Search over share of N replaced by Se for a target lattice parameter c in MgSiN2 (Pna2_1)

At which share of N replaced by Se does MgSiN2 (Pna2_1) attain a lattice parameter c of 5.1511 Å, within 0.0080 Å? The question was addressed by a series of r2SCAN calculations in the unnamed plane-wave code. Calculations are available only at 0, 3.12, 6.25 and 12.5 %.

Starting at 0 % gave 4.9849 Å. A value that was too low was obtained with the first run, which used an extreme setting. Settings on one side only are left to be tried. 3.12 % was run next and yielded 5.0290 Å.

Joining the last two results by a straight line puts the target at roughly 11.8 %. At 12.5 %, the nearest available setting, the result was 5.1533 Å. This lies within the tolerance, and the search was completed.

For reference, the runs described above are tabulated below in order of execution.

| share replaced (%) | c (Å) |
|---|---|
| 0 | 4.9849 |
| 3.12 | 5.0290 |
| 12.5 | 5.1533 |